# How the biaxial strain in the (0001) plane changes the density of GaIn3Se3S (P3m1)

Our task concerns GaIn3Se3S (P3m1). We look for the biaxial strain in the (0001) plane at which its density is 5.11 g/cm³, within 0.01 g/cm³. The calculations use PBE+D3(BJ) and run in VASP. Only the following settings can be chosen for a run: -1.5, -0.75, 0, +0.75 and +1.5 %.

We begin at 0 %. The first run gives 5.17 g/cm³. The current value is too high. Here the physics helps, since stretching a crystal usually lowers its density. The next setting is therefore +0.75 %. It gives 5.12 g/cm³. This value lies within the tolerance. The search ends after two runs.